The question here is which biaxial strain in the (0001) plane brings the band gap of GaAlN2 (P3m1) to 4.131 eV within 0.010 eV. It is answered with G0W0@PBE calculations in VASP. The calculations used crystal structures that had been relaxed beforehand with PBEsol. At settings other than 0, +0.8, +1.6 and +2.4 %, no runs could be done.

The search begins at 0 %, and the result there is 4.157 eV.
With the first run at the limit of the range and its value too high, only the settings on the far side were left to try. +1.6 % came next and gave 4.045 eV.
The runs at 0 % and +1.6 % enclose the target, so we continue at +0.8 % in between. This gives 4.107 eV.
No available setting meets the target. The results for 0 % and +0.8 % enclose 4.131 eV, yet both lie outside the tolerance. Of these, +0.8 % comes closest with 4.107 eV. Interpolating in a straight line gives about +0.42 % for the setting that would match.

The following table gives every run from this section in the order of calculation.

| strain (%) | band gap (eV) |
|---|---|
| 0 | 4.157 |
| 1.6 | 4.045 |
| 0.8 | 4.107 |